The aim was to identify, among 11 films with (311) faces, a crystal whose surface energy equals 0.4 J/m² to within 0.1 J/m². Calculations at the PET-OMAD-S level were run with UPET for one candidate at a time. The table below gives the mean nearest-neighbour distance of each candidate, as obtained in earlier calculations.

```
candidate   crystal structure    film  mean nearest-neighbour distance (Å)
SrB6(311)               Pm-3m   6.3 Å                                 1.84
Pd(311)                   fcc  10.5 Å                                 2.67
Rh(311)                   fcc  17.1 Å                                 2.62
Nb(311)                   bcc   5.0 Å                                 2.66
Al(311)                   fcc   6.1 Å                                 2.77
LiCd(311)               Fd-3m   7.8 Å                                 2.74
Al2Pt(311)       antifluorite  10.7 Å                                 2.48
W(311)                    bcc   4.8 Å                                 2.48
Ru(311)                   fcc  13.5 Å                                 2.59
Sr(311)                   bcc   6.5 Å                                 3.96
In(311)                   fcc   9.7 Å                                 3.15
```

Among films with (311) faces, a larger mean nearest-neighbour distance has mostly been found together with a lower surface energy in earlier results. The choice of the next candidate is guided by this.

SrB6(311) was calculated first, yielding a surface energy of 2.3 J/m².

A result above the target was obtained, so Pd(311) was selected, having a larger mean nearest-neighbour distance of 2.67 Å. The calculation gave 1.8 J/m².

The value exceeds the target. Accordingly, Al(311), whose mean nearest-neighbour distance is larger at 2.77 Å, was calculated next and yielded 1.1 J/m².

Since the last result was too high, a candidate with a larger mean nearest-neighbour distance was taken. For In(311) (3.15 Å), 0.5 J/m² was obtained.

This crystal is therefore the one that was sought, and the search is ended.